The question here is which of 13 crystals that contain boron has an elastic constant C44 of 134 GPa, within 5 GPa. We calculate the elastic constant C44 for one candidate at a time with PET-OMat-S in UPET 0.3.1. For each candidate, the formation energy is already known from earlier calculations:

```
candidate           formation energy (eV/atom)
GaBN2 (R3m)                             -0.476
TiTa3B4 (Pm-3m)                         -0.625
GaBP2 (P3m1)                            -0.139
AlB2AsP2 (I-4m2)                        -0.183
InBP2 (P3m1)                             0.148
Li2BSb (Heusler)                         0.395
Ta5SiB2 (I4/mcm)                        -0.669
In4BSb5 (R3m)                            0.158
Ga2BSbAs2 (P3m1)                        -0.052
LiMg4B3N6 (Im-3m)                       -0.812
Mg2MoB6 (P6/mmm)                        -0.219
LaCeB8C4 (I4/mmm)                       -0.009
CrFe4SiB2 (I4/mcm)                      -0.326
```

Earlier results for crystals that contain boron show that those with a higher formation energy mostly have a lower elastic constant C44. We use that to pick the next candidate. First up is Li2BSb, with an elastic constant C44 of 9 GPa. That is too low. The next candidate, GaBN2, has a lower formation energy (-0.476 eV/atom) and gives 129 GPa. So this crystal matches within the tolerance, and the search stops here.